At which shear strain ε_xy does the shortest interatomic distance of InAs (zinc blende) reach 2.646 Å, within 0.001 Å? We answer this with r2SCAN calculations in the unnamed plane-wave code. We can only run the calculation at the following settings: 0, +0.57, +0.86, +1.14, +1.43, +1.71 and +2 %.

At +1.43 %, the starting point, the result is 2.637 Å. Too low. With only one point we do not yet know which way to move, so we run at +2 % and get 2.634 Å. Drawing a straight line through the last two points, we expect the target at about -0.28 %. At 0 %, the nearest setting we can use, the result is 2.646 Å. With this, we are within the tolerance of the target, and no further runs are needed.